### Density of TiCrMo2B4 (Amm2) as a function of biaxial strain in the (100) plane

The question addressed here is at which biaxial strain in the (100) plane the density of TiCrMo2B4 (Amm2) comes to 6.842 g/cm³ within 0.020 g/cm³. Calculations with PBE in the unnamed plane-wave code provide the answer. Calculations are available only at the settings -2, -1, 0, +1 and +2 %.

The search begins at 0 %, where the result is 7.042 g/cm³. Physical reasoning fixes the next step. The present value is too high, and stretching a crystal usually lowers its density, so the search continues with +2 %, giving 6.834 g/cm³. The result therefore matches the target of 6.842 g/cm³ within the tolerance, and no further runs are needed.